The question here is which of 10 crystals that contain bromine has a minimum direct gap of 3.6 eV, within 0.1 eV. The minimum direct gap is calculated one candidate at a time with WC in GPAW. Before these calculations, the crystal structures were relaxed with r2SCAN, which is another method. Each candidate's mean atomic mass is known in advance and appears in the table below.

```
candidate            mean atomic mass (u)
Cs2SnI3Br3 (R3m)                      112
Cs2Sn2Br3Cl3 (Pmm2)                    85
KBrO3 (R3m)                            33
MgBrF (P6_3/mmc)                       41
CsPbI2Br (P4/mmm)                     135
Na3YBr6 (Fm-3m)                        64
Cs2HfI3Br3 (R3m)                      118
CsGeI2Br (P4/mmm)                     108
Na3ScBr4F2 (I4/mmm)                    47
NaBr (rock salt)                       51
```

Earlier results for crystals that contain bromine show that those with a higher mean atomic mass mostly have a lower value of the minimum direct gap. This was used to guide the choice of candidates.

Starting with Cs2Sn2Br3Cl3, the minimum direct gap comes out as 0.8 eV. The value is too low. The next choice is therefore KBrO3, which has a lower mean atomic mass of 33 u, and its result is 3.6 eV. This result is close enough to the target of 3.6 eV, so the search ends with this crystal after two runs.